## Finding the biaxial strain in the (111) plane at which MgRh2O4 (spinel) has the wanted density

The question for MgRh2O4 (spinel) is at which biaxial strain in the (111) plane its density reaches 6.366 g/cm³, within 0.009 g/cm³. We answer it with PBEsol calculations in VASP. The available settings are -1, 0, +1 and +2 %, and any answer must come from this list.

A first run at 0 % yields 6.309 g/cm³. Our current value was too low. Physics helps here: stretching a crystal usually lowers its density. That fixes the side of the next setting, -1 %, and the run there gave 6.367 g/cm³. That result falls inside the tolerance, and the search ends after two runs. An interpolation between the runs puts the exact value of 6.366 g/cm³ at about -0.98 %.